Using GPAW with MS2, we search for the strain along [110] under uniaxial stress giving BaF2 (fluorite) a band gap of 7.116 eV, within 0.005 eV. Before these calculations, the crystal structures were relaxed with PBEsol. Any run has to use one of -1.5, 0, +1.5 and +3 %.

The first run, at −1.5 %, gives 7.219 eV. Since the opening run used a limiting setting and its value was too high, only one side is left to try. Running +1.5 % next gives 7.159 eV.

The linear estimate from the last two runs is about +3.6 %. At +3 %, the nearest setting available, the result is 7.113 eV. This lies within the tolerance of the target, so the search ends after three runs.